This page tracks a search through 10 crystals that contain tin for a volume per atom of 29.5 Å³ within 0.6 Å³, with each candidate calculated separately in VASP at the r2SCAN level. The following table lists the mean atomic mass of all candidates, which is already available.

```
candidate              mean atomic mass (u)
LiAlSn2O6 (Pmm2)                       36.7
Ge4SnTe5 (Cm)                         104.7
SrHfSnPbO6 (Pmmm)                      68.8
Cu2HgSnSe3S (Cm)                       89.4
BaSrTaSnO6 (P4mm)                      62.1
Ge2SnTe2Se (Cm)                        99.7
SnSb (zinc blende)                    120.2
Cu3Au2Sn (C2)                         117.2
SrSnSe3 (P6_3mc)                       88.6
Ti4PdPt3Si2Sn2 (Cmm2)                  98.1
```

For crystals that contain tin, earlier results suggest that the mean atomic mass and the volume per atom mostly rise together, so those with a higher mean atomic mass tend to have a larger volume per atom. This guides the choice.

Starting with BaSrTaSnO6, the volume per atom is 14.0 Å³. Below target. The next choice is Ge2SnTe2Se, with a higher mean atomic mass of 99.7 u. Its result is 28.3 Å³. A linear estimate based on the last two results points to a mean atomic mass of about 102.9 u. Among the candidates still open, Ge4SnTe5 (104.7 u) is nearest, giving 29.1 Å³. That matches the target of 29.5 Å³ closely enough, and this crystal is the one the search was after.